Tuning the volume per atom of FeCo2Pt (Pmm2) by strain along [010] under uniaxial stress

We want the strain along [010] under uniaxial stress that brings the volume per atom of FeCo2Pt (Pmm2) to 11.98 Å³, give or take 0.01 Å³. Calculations with PBEsol, run in VASP 6.6.1, are used to find it. The set-up allows 0, +0.8, +1.6 and +2.4 % only, so any answer has to come from one of these.

We begin at 0 %, which gives 11.94 Å³. +0.8 % was chosen next because stretching a crystal usually gives it more volume and the last value was too low. It comes out at 11.98 Å³. That is within the tolerance of the target, so the search stops here after two runs.